Which of 11 crystals that contain rhodium has a formation energy of −1.9921 eV/atom, within 0.0700 eV/atom? We calculate the formation energy one candidate at a time with AM05 in SIESTA 5.4.2. The following table gives the known mean atomic mass of every candidate.

| candidate | mean atomic mass (u) |
|---|---|
| Rh3Pb2S2 (R-3m) | 112 |
| AgRhRu2 (P3m1) | 103 |
| Li2GaRhO4 (P-3m1) | 31 |
| Ni2AgRh (P3m1) | 82 |
| Co2AgRh (P3m1) | 82 |
| TiRh (R-3m) | 75 |
| Cu2AgRh (P4/mmm) | 84 |
| Li2ScRhO4 (P-3m1) | 28 |
| Al6Ni3Rh2Ru (Pmm2) | 54 |
| Al4Ni3Rh (P4/mmm) | 48 |
| Al6CoNi3Rh2 (Pmm2) | 50 |

Earlier results for crystals that contain rhodium show that a higher mean atomic mass mostly goes with a higher formation energy, which guides the choice of candidates.

Starting with Ni2AgRh, we obtain a formation energy of 0.2337 eV/atom.

To lower the result, the search moves to a lower mean atomic mass with Li2GaRhO4 (31 u), which gives −1.4248 eV/atom.

This is too high, so a crystal with a lower mean atomic mass follows: Li2ScRhO4, with 28 u. It gives −1.9826 eV/atom.

With the target of −1.9921 eV/atom met, this crystal is the one sought, found after three runs.